I ask which of 9 crystals that contain indium has a shear modulus of 64 GPa, within 2 GPa, and calculate the shear modulus for one candidate at a time with PBEsol in VASP. I list the volume per atom of each candidate as found in earlier calculations.

<table>
<tr><th>candidate</th><th>structure</th><th>volume per atom (Å³)</th></tr>
<tr><td>Al2GaIn2Sb5</td><td>R3m</td><td>31.3</td></tr>
<tr><td>Al2GaInO6</td><td>P-3m1</td><td>10.3</td></tr>
<tr><td>GaInBAs3</td><td>Imm2</td><td>21.0</td></tr>
<tr><td>PaInRu2</td><td>Heusler</td><td>18.0</td></tr>
<tr><td>InAuS2</td><td>R-3m</td><td>23.5</td></tr>
<tr><td>In4BiP3</td><td>P-43m</td><td>28.2</td></tr>
<tr><td>ScInBi2O6</td><td>R-3</td><td>14.3</td></tr>
<tr><td>InPt3</td><td>Cu3Au type</td><td>15.9</td></tr>
<tr><td>GaIn3N4</td><td>P-4m2</td><td>14.4</td></tr>
</table>

The choice is guided by a trend seen earlier for crystals that contain indium. Where the volume per atom is larger, the shear modulus is mostly lower.

PaInRu2 comes first and gives 28 GPa. The value falls short of the target. Next comes Al2GaInO6, with a smaller volume per atom of 10.3 Å³, and it gives 95 GPa. From the last two results, a straight line points to a volume per atom of about 13.9 Å³. I take ScInBi2O6, whose volume per atom of 14.3 Å³ is the closest remaining, and get 56 GPa. The search ends without a match. From the results so far and the rule that guided the search, the wanted crystal should have a volume per atom between 10.3 Å³ and 14.3 Å³, but none of the untried candidates falls in that range. The closest result was that of ScInBi2O6, at 56 GPa.